Band gap of BaTiO3 (cubic perovskite) as a function of shear strain between [001] and [110]

Goal: find the shear strain between [001] and [110] at which the band gap of BaTiO3 (cubic perovskite) equals 1.641 eV to within 0.007 eV. Method: PBEsol calculations in SIESTA 5.4.2. Runs can be done at 0, +1.5, +3 and +4.5 %, and at no other setting.

We start at 0 %. The result is 1.734 eV. The result of the first run, made at the edge of the range of settings, was above the target. This leaves settings on one side only. Of these, +3 % is run next, with the result 1.645 eV. This is within the tolerance, so the search ends.